To find a Young's modulus of 44.86 GPa, within 7.00 GPa, among 9 crystals that contain gallium, I ran SevenNet-l3i5+D3(BJ) calculations in SevenNet 0.13.0 for one candidate after another.

Listed here is the mean nearest-neighbour distance of each candidate, as obtained in earlier calculations.

```
candidate,mean nearest-neighbour distance (Å)
GaInS2 (R3m),2.43
AlGaO3 (R32),1.90
GaInSeS (P-6m2),2.49
AlGaIn2O6 (P-6m2),1.97
GaAlP2 (P3m1),2.35
Mg2Ga2O5 (P2_1/m),1.88
Li2Ga2Se3S (C2),2.36
LiGaSeS (I2_12_12_1),2.35
AlGaCu2O4 (P2/m),1.88
```

For crystals that contain gallium, previous results indicate that the mean nearest-neighbour distance and the Young's modulus tend to move in opposite directions: where the mean nearest-neighbour distance is larger, the Young's modulus is mostly lower. This informs the order of candidates. Starting with GaInSeS, the result is 34.85 GPa. The value is too low. Moving to a smaller mean nearest-neighbour distance, the next candidate was GaInS2, with 2.43 Å, and it gave 27.49 GPa. The result for GaInS2 moved away from the target, against the rule of thumb, so the mean nearest-neighbour distance is evidently not all that counts. Since the result is below the target, I chose a crystal with a smaller mean nearest-neighbour distance, namely Li2Ga2Se3S (2.36 Å), which gave 43.20 GPa. With this result, the crystal sought has been found, after three runs.